For Si3Ge3N8 (Pm), we look for the share of Si replaced by Sn that brings the band gap to 3.1 eV, within 0.1 eV. Each run uses PBE in Quantum ESPRESSO. The settings we can actually compute are 0, 33.3, 66.7 and 100 %, and that is the full list.

Running first at 33.3 %, we get 2.0 eV.
That is too low, and one run doesn't tell us which way to go, so we try 66.7 % next, which gives 1.3 eV.
We went the wrong way, so the next run is at 0 %, on the other side. It gives 3.1 eV.
That is within the tolerance, so we stop here after three runs.

Below, the runs appear in the order we made them, each one as described above.

```
share replaced (%)  band gap (eV)
33.3                          2.0
66.7                          1.3
0                             3.1
```